Choice of pressure for a target electron–phonon coupling constant in Al (fcc)

We look for the pressure at which Al (fcc) has an electron–phonon coupling constant of 0.212, within 0.008. The runs use r2SCAN in the unnamed code. Runs can be carried out at 0, 5, 10, 15 and 20 GPa and at no other setting.

The search begins at 0 GPa, where the value is 0.373. The first run, made at the end of the available range, gave too high a value. This leaves the settings on one side only. Of these, 5 GPa is next, and it yields 0.314. Fitting a straight line to the last two runs gives roughly 13.6 GPa. The closest setting is 15 GPa, where the value is 0.236. A straight line through the last two runs reaches the target at about 18.1 GPa. The nearest available setting is 20 GPa, which gives 0.209. The deviation from the target 0.212 is within the tolerance. The search ends here.